**Searching crystals that contain copper for a target elastic constant C12**

The candidates are 11 crystals that contain copper, and the target is an elastic constant C12 of 55.25 GPa, within 3.00 GPa. Calculations with PBEsol in VASP treat them one at a time.

Values of the formation energy, known from earlier calculations, are given for each candidate in the table below.

```
candidate            formation energy (eV/atom)
CaCu2SnSe4 (I-42m)                       -0.612
Zr3Al3Cu2Rh (P-62m)                      -0.592
Cu7W (Fm-3m)                              0.339
BaSrCu2S2F2 (P4mm)                       -2.117
KCu3O2 (R-3m)                            -0.610
AlCu2Ag (F-43m)                          -0.084
Al3Cu (I4/mmm)                           -0.038
Al6CuW (P4/mmm)                           0.001
Al2CuAgO4 (P-6m2)                        -2.109
CuCl (wurtzite)                          -0.416
CuCl (rock salt)                         -0.264
```

Within crystals that contain copper, those with a higher formation energy have mostly shown a higher elastic constant C12 in earlier results, and the selection follows this rule.

Calculation starts with Al3Cu, whose elastic constant C12 comes out at 75.91 GPa. This is too high, so a crystal with a lower formation energy is next: CuCl (wurtzite), with -0.416 eV/atom. It gives 53.22 GPa. This crystal is the one sought, which ends the search after two runs.